The share of Te replaced by S at which the formation energy of Zn4Te3Se (P-43m) reaches -0.793 eV/atom, within 0.020 eV/atom, is sought here by calculations with PBEsol in GPAW. The settings considered here are restricted to 0, 33.3, 66.7 and 100 %.

The first run, at 33.3 %, yields -0.533 eV/atom.

As the value lies above the target and one run alone does not indicate the trend, 66.7 % is tried next, giving -0.640 eV/atom.

The previous step fell short in the right direction. The next run is therefore made at 100 %, giving -0.782 eV/atom.

The result is therefore sufficiently close to the target of -0.793 eV/atom, and no further runs were needed.